The target is a maximum zone-centre phonon frequency without LO shift of 671 cm⁻¹ for ZrHfO4 (P-4m2), with a tolerance of 2 cm⁻¹. The setting varied is the pressure. Each run uses PBE in VASP 6.6.1. Only the settings 0, 3, 6, 9 and 12 GPa were available for the runs.

At 0 GPa, the calculation yields 640 cm⁻¹. Since the first setting lies at one end of the range, a result that is too low leaves only one side open. The search moves to 3 GPa. This run gives 650 cm⁻¹. The last two runs suggest, on a straight line, a setting of about 9.3 GPa. The closest available choice is 9 GPa, which gives 670 cm⁻¹. The result falls within the tolerance. In total, the search took three runs.